Among 10 crystals of space group C2, one is sought whose band gap equals 3.83 eV within 0.20 eV. The candidates are calculated one after the other with HSE03 in VASP. Prior to the calculations, each crystal structure had been relaxed with r2SCAN.

The mean atomic mass is known for every candidate and is given in the following table.

| candidate | mean atomic mass (u) |
|---|---|
| Si2CO6 | 18 |
| Hf3Si3As8 | 87 |
| Mo3Si4Ge2 | 61 |
| Si2SnO6 | 30 |
| Hf3Si3N8 | 52 |
| Mo3SiGe5 | 75 |
| Rb2NaTi2AgO6 | 41 |
| TiSi2O6 | 22 |
| TiSn3Se2S6 | 63 |
| BaSr2Sn3O6 | 64 |

Among crystals of space group C2, the band gap has in earlier results mostly fallen as the mean atomic mass rises, and the search is guided accordingly. The first candidate is Si2SnO6, whose band gap comes out as 5.00 eV. To lower the result, the search moves to a higher mean atomic mass: Rb2NaTi2AgO6, with 41 u, gives 3.73 eV. This lies within the tolerance, and the crystal is accordingly the one sought.